### Finding the strain along [110] under uniaxial stress that gives a target volume per atom for K3BrCl2 (I4/mmm)

Calculations with PET-OMAD-S in UPET 0.3.1 were used to find the strain along [110] under uniaxial stress at which the volume per atom of K3BrCl2 (I4/mmm) is 32.56 Å³, within 0.03 Å³. The setting can only take the values 0, +1, +2 and +3 %.

Starting at 0 % gives 32.09 Å³.

Current result: too low. Stretching a crystal usually gives it more volume, so the correction points one way, and +1 % is the next run. It gives 32.33 Å³.

A straight-line estimate through the last two runs gives about +2.0 %. Running the nearest setting, +2 %, yields 32.56 Å³.

The target was 32.56 Å³, and this result is within the tolerance, which ends the search.